This search determines the pressure that brings the density of Sr2TaBiO6 (Pmm2) to 7.30 g/cm³, within 0.04 g/cm³. Calculations use PET-OMAD-S+D3(BJ) and are performed in UPET. Runs are available only at the following settings: 0, 2, 4 and 6 GPa.

First run: setting 2 GPa, result 7.05 g/cm³.

The current result is too low. It is known that pressure raises the density. Accordingly, 4 GPa is chosen next. Result: 7.22 g/cm³.

The target has not yet been reached in the direction of the last step, so the setting is moved further, to 6 GPa. Result: 7.40 g/cm³.

The search ends without a setting that satisfies the tolerance. Adjacent settings 4 GPa and 6 GPa bracket the target of 7.30 g/cm³, but both miss it by more than the tolerance. 4 GPa comes closest, with 7.22 g/cm³. By linear interpolation, the target would be reached at about 4.9 GPa.

Summary of all runs, in the order carried out:

| pressure (GPa) | density (g/cm³) |
|---|---|
| 2 | 7.05 |
| 4 | 7.22 |
| 6 | 7.40 |